A crystal with a target net spin moment per atom from a set of crystals that contain ruthenium

Among 13 crystals that contain ruthenium, we search for one with a net spin moment per atom of 0.51 μB, within 0.04 μB. Candidates are calculated one at a time with r2SCAN in VASP. All structures had been relaxed with PBEsol before these calculations. The density of states near the Fermi level of each candidate is known from earlier calculations:

```
candidate    structure  DOS within 0.2 eV of the Fermi level (states/eV per atom)
ZrRuPb2O6       P4/mmm                                                       0.23
LaRu2BiO6       P4/mmm                                                       0.55
CoNiRu2           P2/m                                                       1.13
FeRuBi2O6       P4/mmm                                                       0.24
SrRuO3            Imma                                                       0.24
Al3CoPtRu         P4mm                                                       0.29
Mn3In2Ru3C2      P-4m2                                                       0.74
MnCoRuSi         F-43m                                                       0.44
Cd6PtRuC2       P4/mmm                                                       0.43
Co3Ru4            R-3m                                                       1.19
LaRu3Pb2        P6/mmm                                                       0.85
Co2Ru             C2/m                                                       1.04
La2ScRuO6       P4/mmm                                                       0.20
```

Among crystals that contain ruthenium, a higher density of states near the Fermi level has mostly gone with a larger net spin moment per atom in earlier results. The search uses this as a guide. We start with Cd6PtRuC2, which gives 0.17 μB. Too low, so we move to a higher density of states near the Fermi level: Mn3In2Ru3C2, with 0.74 states/eV per atom, gives 0.90 μB. A straight line through the last two results puts the target at a density of states near the Fermi level of about 0.57 states/eV per atom. Of those left, LaRu2BiO6 comes nearest (0.55 states/eV per atom) and gives 0.21 μB. After three runs, the search ends without a match. The results so far and the rule guiding the search place the wanted density of states near the Fermi level between 0.55 states/eV per atom and 0.74 states/eV per atom, and no untried candidate falls in that range. The closest result was that of LaRu2BiO6, at 0.21 μB.